Using MS2 in VASP 6.6.1, we calculate the maximum zone-centre phonon frequency without LO shift of 9 crystals with the rock-salt structure one by one until a value of 560.40 cm⁻¹, within 5.00 cm⁻¹, is found. Earlier calculations provide the volume per atom of each candidate, listed as follows.

| candidate | volume per atom (Å³) |
|---|---|
| BaTe | 43.5 |
| LaS | 25.1 |
| LaSe | 27.9 |
| TaC | 11.0 |
| SrSe | 30.8 |
| InN | 12.5 |
| LaTe | 33.2 |
| TaP | 15.9 |
| GaAs | 18.3 |

Earlier results for crystals with the rock-salt structure show that those with a larger volume per atom mostly have a lower maximum zone-centre phonon frequency without LO shift. This guides the choice of candidates.

As the first candidate, LaSe has a maximum zone-centre phonon frequency without LO shift of 183.84 cm⁻¹. The value is too low. We therefore turn to TaC, whose volume per atom is smaller at 11.0 Å³, and obtain 558.69 cm⁻¹. It is the crystal that was looked for, and the search ends here.